This memo describes a search among 10 crystals that contain gold for one with an elastic constant C11 of 120.50 GPa, within 4.00 GPa. Candidates are calculated one by one with MACE-MPA-0 in MACE 0.3.16. The table below lists the volume per atom of each candidate, as known from earlier calculations.

\begin{tabular}{lr}
\hline
candidate & volume per atom (Å³) \\
\hline
GaAu5P (P4/mmm) & 18.25 \\
Al3Ni2Au3 (P4mm) & 15.02 \\
Ga2CuAuO4 (P-6m2) & 12.08 \\
In4Ni7Au (P-6m2) & 14.96 \\
Ti3Au (Cu3Au type) & 16.82 \\
LaTi2AuO6 (P4/mmm) & 12.04 \\
Al2Tl2CoAu (R-3m) & 21.47 \\
In2Au (antifluorite) & 25.01 \\
ZnAu (CsCl type) & 16.16 \\
CuAgAuSn (F-43m) & 18.03 \\
\hline
\end{tabular}

Earlier results for crystals that contain gold show that those with a larger volume per atom mostly have a lower elastic constant C11. This guides the choice of the next candidate.

1. Starting with Ga2CuAuO4, the calculation yields an elastic constant C11 of 182.45 GPa.
2. The result lies above the target, so Al3Ni2Au3 is taken next because of its larger volume per atom of 15.02 Å³. It gives 133.74 GPa.
3. From a straight line through the previous two results, the target should lie at a volume per atom of about 15.82 Å³. The nearest remaining crystal, ZnAu at 16.16 Å³, gives 121.99 GPa.

This crystal meets the target of 120.50 GPa within the tolerance and is the one sought.